Which of 14 crystals of three elements has an effective electron mass of 0.63 mₑ, within 0.02 mₑ? The effective electron mass is calculated with r2SCAN in VASP 6.6.1, one candidate at a time.

For each candidate, the minimum direct gap is already available from earlier work. The table lists them.

| candidate | structure | minimum direct gap (eV) |
|---|---|---|
| Mg2SeS | P-4m2 | 3.48 |
| HfPtSi | half-Heusler | 2.49 |
| KSnAs | P6_3mc | 0.70 |
| Na3LiI4 | P-43m | 4.50 |
| Al4AsP3 | Amm2 | 1.78 |
| Sc3InO6 | Pm | 3.31 |
| KHgS | C2/m | 1.37 |
| Ag3PS4 | I-42m | 1.73 |
| GaIn2P3 | Imm2 | 1.27 |
| Na3LiBr4 | P-43m | 4.96 |
| K2SnCl6 | P4/mnc | 3.26 |
| GaInN2 | R-3m | 1.16 |
| Na3Ag3As2 | R-3m | 0.78 |
| Lu3GaO6 | R3 | 4.45 |

For crystals of three elements, earlier results suggest that minimum direct gap and effective electron mass rise together: a larger minimum direct gap usually means a larger effective electron mass. This is how the candidates are chosen. For KHgS, the first candidate, the result is 0.37 mₑ. Too low, so a larger minimum direct gap is wanted next. K2SnCl6, with 3.26 eV, gives 0.63 mₑ. That matches the target 0.63 mₑ within the tolerance, and the search ends after two runs.